The volume per atom at which Ba (diamond) reaches a target pressure

Calculations with LDA in VASP were used to find the volume per atom at which Ba (diamond) has a pressure of −0.3 GPa, within 0.1 GPa. Runs can be performed at 44.484, 50.284, 52.22 and 54.154 Å³, and at no other setting.

The first run, at 54.154 Å³, gave −0.9 GPa. So far the result is too low. It is known that a smaller volume means a higher pressure. The search therefore moves to 52.22 Å³. There the value is −0.5 GPa.

A further step in the same direction, to 50.284 Å³, gave 0.1 GPa. No available setting meets the tolerance. The results for 50.284 Å³ and 52.22 Å³, two adjacent settings, lie on either side of −0.3 GPa. The better of these is 52.22 Å³, giving −0.5 GPa. Interpolating linearly between them, the target would be reached at about 51.6 Å³.

All runs are collected in the following table in chronological order.

| volume per atom (Å³) | pressure (GPa) |
|---|---|
| 54.154 | −0.9 |
| 52.22 | −0.5 |
| 50.284 | 0.1 |